Target lattice parameter a for NbPtTe4 (P2/m): a scan over pressure

The aim is to find the pressure at which the lattice parameter a of NbPtTe4 (P2/m) reaches 5.703 Å, within 0.020 Å. Calculations with r2SCAN+D3(BJ) in VASP answer this. Calculations could be carried out at 0, 1.5, 3 and 4.5 GPa and at no other settings.

The first run, at 0 GPa, gives 6.016 Å. The result so far is too high. It is known that pressure usually shortens the lattice parameters. The next run therefore uses 1.5 GPa. It gives 5.849 Å. Fitting a straight line to the last two runs points to about 2.8 GPa. We take 3 GPa as the nearest option. The result is 5.742 Å. Moving further in the same direction, we run at 4.5 GPa. It returns 5.666 Å. The settings 3 GPa and 4.5 GPa are neighbours, and their results bracket the target of 5.703 Å. Both results miss the tolerance. The closest result, 5.666 Å, comes from 4.5 GPa. Interpolating linearly between the two gives an estimate of about 3.8 GPa.